# Picking out one of the crystals of space group P-1 by its shear modulus

The question is which of 12 crystals of space group P-1 has a shear modulus of 19.25 GPa, within 2.00 GPa. The shear modulus is calculated for one candidate at a time with MACE-MPA-0+D3(BJ) in MACE. Here are the values of volume per atom for the candidates, all from earlier calculations:

<table>
<tr><th>candidate</th><th>volume per atom (Å³)</th></tr>
<tr><td>Al2Ge4O11</td><td>14.0</td></tr>
<tr><td>Sb2Te2Se</td><td>29.8</td></tr>
<tr><td>In2Ge4O11</td><td>16.5</td></tr>
<tr><td>AsP2H5O10</td><td>9.9</td></tr>
<tr><td>HgSbS3</td><td>25.2</td></tr>
<tr><td>In2SeS</td><td>24.9</td></tr>
<tr><td>In8SiGeO16</td><td>13.4</td></tr>
<tr><td>TeSe3O12</td><td>10.9</td></tr>
<tr><td>La4Sc3InO12</td><td>13.5</td></tr>
<tr><td>MnReS4</td><td>17.5</td></tr>
<tr><td>Ga2Ge4O11</td><td>14.8</td></tr>
<tr><td>Sc8Al2GaInN12</td><td>10.7</td></tr>
</table>

For crystals of space group P-1, earlier results show that the shear modulus is mostly lower where the volume per atom is larger, so the search follows that trend.

First up is Sb2Te2Se, with a result of 16.69 GPa.

That is too low, so the next candidate should have a volume per atom that is smaller: HgSbS3, with 25.2 Å³. It gives 12.67 GPa.

For HgSbS3 the value went the wrong way despite the rule of thumb, which shows that the volume per atom alone does not decide the outcome. Even so, the search goes on. Being too low, this calls for a candidate with a volume per atom that is smaller. In2SeS, at 24.9 Å³, gives 18.42 GPa.

This crystal fits the requirement, so no further candidates need to be checked.